At which thickness of a film with (11-20) faces does the work function of InHg (R-3m) come to 3.86 eV, to within 0.01 eV? Calculations with PBE in Quantum ESPRESSO are used to answer this. Calculations are available only at the following settings: 5.6, 7.4, 9.3 and 11.1 Å.

A first calculation at 7.4 Å returns 3.99 eV. This is above the target. Since a single run does not show which direction to take, a second run is made at 9.3 Å. It gives 3.87 eV. With this result inside the tolerance, the search is complete after two runs.